# Looking for the right ionisation energy among films with (100) faces

We have 11 films with (100) faces and want the one with an ionisation energy of 5.21 eV, allowing 0.03 eV. The ionisation energy is calculated with LDA in PySCF for one candidate at a time. The crystal structures had been relaxed with r2SCAN before these calculations.

For each candidate, the band gap is known from earlier calculations, as shown in the table.

```
candidate,crystal structure,film,band gap (eV)
SnPb2Se3(100),I4/mmm,4.3 Å,1.24
Si3Sn(100),Pmn2_1,"4.0 Å, H-capped",2.03
Ag3PSe4(100),Pmn2_1,3.9 Å,1.09
Cd2SeS(100),P4/nmm,4.0 Å,0.79
B3Sb2As(100),Imm2,3.6 Å,0.96
Pb2SeS(100),P4/nmm,6.4 Å,0.66
Ag2S(100),P4_32_12,4.5 Å,0.43
ZrBN2Cl(100),I-4m2,7.8 Å,2.24
Al5As3P2(100),I-4m2,7.9 Å,1.21
Pb5SeS4(100),C2/m,18.5 Å,0.54
Pb7SeS6(100),C2/m,8.6 Å,0.55
```

We pick candidates with one trend in mind. In earlier results for films with (100) faces, a larger band gap mostly came with a higher ionisation energy.

The first candidate is Pb2SeS(100), and its ionisation energy comes out as 4.90 eV.

Too low. Next is B3Sb2As(100), whose band gap is larger, at 0.96 eV. Its result is 5.23 eV.

This is within the tolerance, so this crystal is the one we were looking for.